Calculations with HSE06, run in VASP 6.6.1, are used here to find the thickness of a film with (11-20) faces that brings the minimum direct gap of HgTe (wurtzite) to 1.492 eV within 0.060 eV. The structures themselves come from an earlier relaxation with PBEsol. Runs are possible at 4.6, 6.9, 9.2 and 11.5 Å, and at no other settings.

A first calculation is made at 6.9 Å. It returns 1.800 eV.

The value is above the target. With a single point the direction is unclear, so the next run is at 9.2 Å, giving 1.474 eV. That is within the tolerance, so the search ends after two runs.